We seek, among 12 crystals of space group P6_3/mmc that contain nitrogen, one with a volume per atom of 14.08 Å³ (tolerance 0.30 Å³). Candidates are calculated one by one with r2SCAN in VASP. The candidates are listed below with their mean atomic mass, which is known beforehand.

| candidate | mean atomic mass (u) |
|---|---|
| Nb2AlN | 57 |
| Zr2TeN2 | 68 |
| PdCN2 | 37 |
| CrN | 33 |
| Zr2SN2 | 49 |
| MgMoN2 | 37 |
| Hf2SN2 | 83 |
| ZnReN2 | 70 |
| MoN | 55 |
| TaMoN2 | 76 |
| Zr2InN | 78 |
| Zr2SeN2 | 58 |

Earlier results for crystals of space group P6_3/mmc that contain nitrogen show that those with a higher mean atomic mass mostly have a larger volume per atom. This guides the choice.

First, PdCN2: 11.23 Å³.

The value is too low. Moving to a higher mean atomic mass, MoN (55 u) gives 10.03 Å³.

MoN does not follow the rule of thumb: its result lies further from the target. Other factors besides the mean atomic mass matter, and we continue. Since the value falls short of the target, we choose a higher mean atomic mass: Zr2InN (78 u), which gives 17.49 Å³.

A straight line through the last two results puts the target at a mean atomic mass of about 67 u. Of those left, Zr2TeN2 is nearest (68 u) and gives 16.76 Å³.

The value is too high. Moving to a lower mean atomic mass, Nb2AlN (57 u) gives 13.92 Å³.

We have found the crystal matching 14.08 Å³, after five runs.